Finding the pressure that gives CaS (rock salt) the wanted band gap

The goal is a band gap of 3.38 eV for CaS (rock salt), within 0.01 eV. We change the pressure and calculate the band gap with HSE06, using PySCF. We did not relax the structures with the same method. The relaxation was done before, with PBEsol. Only the settings 0, 1, 2, 3 and 4 GPa can be used for the runs.

Run 1 is at 0 GPa. We get 3.53 eV. The result of the first run, at an end setting, is too high. This leaves settings on one side only. So 2 GPa is the next choice. It gives 3.46 eV. We draw a straight line through the last two results. It meets the target at about 4.3 GPa. We run at 4 GPa, the closest setting we have, and get 3.38 eV. The run at 4 GPa gives 3.38 eV. This is within the tolerance, so the search ends after three runs.